Locating the biaxial strain in the (001) plane at which InAlSb2 (P-4m2) attains a required isotopically pure lattice thermal conductivity at 300 K

Using UPET with PET-OMAD-S, we determined which biaxial strain in the (001) plane brings the isotopically pure lattice thermal conductivity at 300 K of InAlSb2 (P-4m2) to 11.1 W/(m K), allowing a deviation of 0.1 W/(m K). Runs are available at -2.25, -1.5, -0.75 and 0 % and at no other settings.

Starting at -1.5 %, we obtain 12.1 W/(m K).

The value exceeds the target. To establish the direction of change, we ran a second calculation at -2.25 %, which yields 11.1 W/(m K).

The target of 11.1 W/(m K) is met at -2.25 %, where the value is 11.1 W/(m K). This required two runs in total.